Target phonon-limited hole mobility at 300 K among crystals of space group I-4m2

A phonon-limited hole mobility at 300 K of 330.13 cm²/(V s), within 20.00 cm²/(V s), is looked for among 11 crystals of space group I-4m2. Candidates are calculated singly with r2SCAN in VASP. The mobility also draws on other calculations: HSE06 bands from VASP, and GGA electron–phonon couplings from Quantum ESPRESSO.

From earlier calculations, the following values of band gap are available for the candidates:

| candidate | band gap (eV) |
|---|---|
| Ga3AsP2 | 1.745 |
| Al2InAs3 | 1.578 |
| Al2InSb3 | 1.230 |
| MgZn2SeS2 | 2.595 |
| Zn2BeSeS2 | 2.967 |
| Al2InAsP2 | 1.843 |
| AlGa2P3 | 1.908 |
| AlGa2As3 | 1.361 |
| Al2InP3 | 1.883 |
| Al3AsP2 | 1.825 |
| Al3SbAs2 | 1.488 |

The candidates were chosen with the help of a trend seen in earlier results for crystals of space group I-4m2: where the band gap is larger, the phonon-limited hole mobility at 300 K is mostly lower.

For Zn2BeSeS2, the first candidate, a phonon-limited hole mobility at 300 K of 86.84 cm²/(V s) is calculated. The result is below the target. AlGa2P3, whose band gap is smaller (1.908 eV), is calculated next, and 180.87 cm²/(V s) is obtained. Since the value is too low, a smaller band gap is looked for. Al3SbAs2 (1.488 eV) is chosen and gives 569.05 cm²/(V s). The linear estimate from the last two results is a band gap of about 1.747 eV. The remaining candidate nearest to that is Ga3AsP2, at 1.745 eV, and it gave 341.25 cm²/(V s). The target of 330.13 cm²/(V s) is met within the tolerance, so this crystal is the one that was looked for.